### Search over biaxial strain in the (001) plane for a chosen mean nearest-neighbour distance of ZrO2 (P4_2/nmc)

The question here is which biaxial strain in the (001) plane brings the mean nearest-neighbour distance of ZrO2 (P4_2/nmc) to 2.069 Å, within 0.002 Å. I ran PBE in VASP to find it. The available runs cover -3.6, -2.4, -1.2 and 0 % and nothing in between.

At −3.6 % the result is 2.043 Å. With the value too low, I used what is known from physics: stretching a crystal usually moves its atoms apart. That pointed me to −1.2 %, and the run gave 2.068 Å. With 2.068 Å at −1.2 %, the target is met after two runs.